Problem: which of 12 crystals of four elements has a minimum direct gap of 1.92 eV, within 0.20 eV? I calculate the minimum direct gap with HSE06@PBE in GPAW 26.7.0, one candidate at a time. The structures used here had already been relaxed with r2SCAN. For every candidate the mean atomic mass is known beforehand:

| candidate | structure | mean atomic mass (u) |
|---|---|---|
| SrCaC2O6 | Pmc2_1 | 24.77 |
| ZrSi2GeO8 | I-42m | 29.00 |
| SrHfAl2O6 | I-42m | 41.61 |
| ZnSnPbSe4 | I-4 | 101.02 |
| Sr2ZrSnO6 | I4/m | 48.12 |
| CsRbAl2Cl6 | F-43m | 48.50 |
| Li2TaNbO6 | Pmm2 | 38.37 |
| Sr2CaMoO6 | Fm-3m | 40.73 |
| Zn2Cd3HgS6 | Cm | 71.75 |
| AlGaSbAs | P3m1 | 73.35 |
| NaLuSeS | I4_1md | 77.25 |
| ZnIn4CdO8 | F-43m | 54.65 |

In earlier results for crystals of four elements, the minimum direct gap is mostly smaller when the mean atomic mass is higher. This tells me which candidate to try. For SrHfAl2O6, my first candidate, I obtain 5.06 eV. The value is too high, so the next candidate is NaLuSeS, with a higher mean atomic mass of 77.25 u. It yields 2.91 eV. Linear estimate: a mean atomic mass of about 93.66 u. Among the remaining crystals ZnSnPbSe4 is closest, with 101.02 u, and I find 1.83 eV. That matches the target of 1.92 eV within the tolerance, so I stop here.